Searching crystals with the Heusler structure that contain molybdenum for a wanted electron mean free path at 300 K

The question was which of 9 crystals with the Heusler structure that contain molybdenum had an electron mean free path at 300 K of 6.7 nm, within 0.5 nm. We calculated the electron mean free path at 300 K one candidate at a time, with PBEsol in the unnamed plane-wave code. The table shows the Fermi velocity of the candidates, as found in earlier calculations.

| candidate | mean Fermi velocity (×10⁵ m/s) |
|---|---|
| TaW2Mo | 7.877 |
| TaWMo2 | 7.348 |
| Ti2NiMo | 3.456 |
| TiNbMo2 | 5.151 |
| Ti2RuMo | 4.841 |
| ZrNbMo2 | 5.562 |
| Ti2AlMo | 3.174 |
| TiTaMo2 | 5.026 |
| Ti2CuMo | 3.672 |

The choice followed earlier results for crystals with the Heusler structure that contain molybdenum. In these, the electron mean free path at 300 K was mostly longer where the Fermi velocity was higher. First came TaW2Mo. Its electron mean free path at 300 K was 18.8 nm. That was too high. So a crystal with a lower Fermi velocity came next: Ti2RuMo, with 4.841 ×10⁵ m/s. It gave 6.9 nm. The target was met by Ti2RuMo, at 6.9 nm. That took two runs in all.